Let us find, among 9 crystals that contain zinc, one whose width of the top valence band is 2.8 eV within 0.1 eV. We calculate the candidates one by one with r2SCAN in the unnamed code. From earlier calculations we already know the shortest interatomic distance of every candidate:

| candidate | structure | shortest distance (Å) |
|---|---|---|
| ZnS | zinc blende | 2.33 |
| ZnS | wurtzite | 2.33 |
| ZnSe | zinc blende | 2.45 |
| InGaZnO4 | R3m | 1.91 |
| Cu2ZnSnS4 | I-4 | 2.30 |
| ZnTe | zinc blende | 2.65 |
| ZnO | wurtzite | 1.97 |
| ZnSiP2 | chalcopyrite | 2.26 |
| ZnSnP2 | chalcopyrite | 2.38 |

To choose the next candidate, we use a trend from earlier results for crystals that contain zinc: where the shortest interatomic distance is larger, the width of the top valence band is mostly larger too. Our first calculation is for InGaZnO4, and it gives a width of the top valence band of 0.6 eV. Being below the target, the result points to a larger shortest interatomic distance. For ZnSe (shortest interatomic distance 2.45 Å), the calculation gave 2.7 eV. This crystal meets the target, and we have found it after two runs.